Let's find which of 11 crystals that contain nitrogen reaches a density of states near the Fermi level of 0.397 states/eV per atom, within 0.010 states/eV per atom. The density of states near the Fermi level of each candidate comes from BLYP in VASP, one at a time. Just so it's clear, the relaxation of the structures was done earlier, with PBEsol. We start with the mean atomic mass, which is known for all of them.

<table>
<tr><th>candidate</th><th>mean atomic mass (u)</th></tr>
<tr><td>HfTiCrN3 (Imm2)</td><td>53.40</td></tr>
<tr><td>Ti2AlN (P6_3/mmc)</td><td>34.18</td></tr>
<tr><td>ZrWN2 (P-6m2)</td><td>75.77</td></tr>
<tr><td>NbN (wurtzite)</td><td>53.46</td></tr>
<tr><td>ZrTi2N2O (I4mm)</td><td>38.50</td></tr>
<tr><td>Ta4CN3 (Cmmm)</td><td>97.23</td></tr>
<tr><td>TiN (rock salt)</td><td>30.94</td></tr>
<tr><td>TaNb3N4 (Imm2)</td><td>64.46</td></tr>
<tr><td>V4CN3 (Cmmm)</td><td>32.23</td></tr>
<tr><td>Nb4CN3 (Cmmm)</td><td>53.21</td></tr>
<tr><td>NbN (WC type)</td><td>53.46</td></tr>
</table>

Among crystals that contain nitrogen, a higher mean atomic mass has mostly gone with a lower density of states near the Fermi level in earlier results, so we can use the mean atomic mass as a guide. The first candidate is Ta4CN3, which gives 0.342 states/eV per atom. We're under the target, so the next candidate should have a lower mean atomic mass. ZrWN2 has 75.77 u, and it comes out at 0.394 states/eV per atom. So this crystal is the match, and the search ends after two runs.